# A search over crystals of four elements for a chosen minimum direct gap

Here the question is which crystal among 10 crystals of four elements reaches a minimum direct gap of 2.802 eV, within 0.100 eV. We calculate the minimum direct gap candidate by candidate with PBEsol in VASP. The table below lists the mean nearest-neighbour distance of every candidate, taken from earlier calculations.

\begin{tabular}{lrr}
\hline
candidate & structure & mean nearest-neighbour distance (Å) \\
\hline
YAlIn2N4 & I-4m2 & 2.1609 \\
Sr2YTaO6 & I4/m & 2.1322 \\
Mg4SiPbO8 & F-43m & 1.8954 \\
Al3Cu2AgO6 & C2/m & 1.8881 \\
NaScZr2O6 & I-42m & 2.1459 \\
Y3BiSe2O4 & Amm2 & 2.4175 \\
Ba3Ti2SnO9 & Amm2 & 2.1000 \\
Al3InAs2P2 & P-4m2 & 2.4342 \\
TiZn2SiO6 & R3 & 1.8468 \\
MgCd2HgS4 & P3m1 & 2.5001 \\
\hline
\end{tabular}

We can guide the search with a trend seen in earlier results for crystals of four elements: where the mean nearest-neighbour distance is larger, the minimum direct gap is mostly smaller. Our first choice is MgCd2HgS4. Its minimum direct gap is 0.749 eV. Because the value is below the target, we look for a smaller mean nearest-neighbour distance and take Ba3Ti2SnO9 (2.1000 Å). Its result is 2.735 eV. That makes this crystal the one sought, and no further candidates need to be checked.